Here we search 10 crystals that contain yttrium for an electronic permittivity of 5.7 within 0.2. We run PBEsol calculations in VASP 6.6.1, one candidate after the other.

For each candidate, the band gap is known from previous calculations. We list these values first.

| candidate | structure | band gap (eV) |
|---|---|---|
| Y2O3 | R-3c | 4.401 |
| YAl3N4 | P3m1 | 2.292 |
| YScSi2O7 | C2 | 4.720 |
| LuYO3 | P2_1/m | 4.254 |
| YScInN3 | P3m1 | 1.105 |
| LaYGa2O6 | R32 | 3.844 |
| YGa2N3 | P3m1 | 1.307 |
| YNbO4 | Cmmm | 2.297 |
| LaYO3 | R-3c | 4.275 |
| YPO4 | I4_1/amd | 5.958 |

Earlier results for crystals that contain yttrium suggest a trend: a larger band gap usually comes with a lower electronic permittivity. The choice of candidates follows this trend. The first candidate is LaYO3, and its electronic permittivity comes out as 4.7. To bring the result up, we pick a crystal with a smaller band gap, namely LaYGa2O6 at 3.844 eV. The calculation gives 4.8. We fell short, so next comes YNbO4, whose band gap of 2.297 eV is smaller. Its result is 5.3. The result is below the target, so the next candidate should have a smaller band gap. We take YAl3N4, whose band gap is 2.292 eV, and get 5.8. That is within the tolerance, so this crystal is the one we wanted.